Search over 12 crystals that contain sulfur for a band gap of 1.796 eV, within 0.100 eV. One MS2 calculation per candidate, run in GPAW 26.7.0. Geometry relaxation was done separately, with PBEsol. Candidates with their known mean atomic mass:

| candidate | mean atomic mass (u) |
|---|---|
| ZnHgS2 (P-4m2) | 82.5 |
| MgZn2CdS4 (P3m1) | 49.5 |
| TiPbSO2 (P4mm) | 63.8 |
| In2TeS (R-3m) | 97.3 |
| FeS2 (Pnnm) | 40.0 |
| ZrSO (P2_13) | 46.4 |
| Hg2SeS (Cm) | 128.1 |
| Zn5CdS6 (P3m1) | 52.6 |
| Cd2SeS (R3m) | 84.0 |
| Cd10TeSe8S (Cm) | 95.8 |
| ZnBeS2 (P3m1) | 34.6 |
| TaCu3Se2S2 (Cmm2) | 74.2 |

Earlier results for crystals that contain sulfur show that those with a higher mean atomic mass mostly have a smaller band gap. This guides the choice of the next candidate.

Run 1, Zn5CdS6: 2.033 eV. Too high, so a crystal with a higher mean atomic mass is next: TaCu3Se2S2 (mean atomic mass 74.2 u). It gives 1.802 eV. This crystal meets the target within the tolerance. The search stops here.